A search among crystals of space group P-4m2 for a chosen transverse speed of sound

This search aimed to find, among 12 crystals of space group P-4m2, one whose transverse speed of sound came within 0.090 km/s of 2.245 km/s. Each candidate was calculated in turn with MACE-MPA-0 using MACE 0.3.16.

The table below lists the volume per atom of the candidates, as obtained in earlier calculations.

```
candidate	volume per atom (Å³)
In2PN	20.5
TlCuTe2	32.5
In2SbAs	32.8
ZnCoTe2	27.0
Ga3CuAs2Se2	23.3
Al2Ga2Sb3P	27.4
TlCuSe2	26.6
Sc2PdPtSb2	21.6
TlCuS2	22.9
Li2VSe2	21.4
TiCo3Rh3Mo	13.2
SiC3	8.2
```

For crystals of space group P-4m2, a larger volume per atom had mostly coincided with a lower transverse speed of sound in earlier results, so candidates were selected with this in mind. Starting with TiCo3Rh3Mo, the transverse speed of sound was found to be 3.428 km/s. The result was too high. A candidate with a larger volume per atom was therefore chosen, In2PN at 20.5 Å³, and it gave 2.176 km/s. With this result the crystal being looked for had been found, after two runs.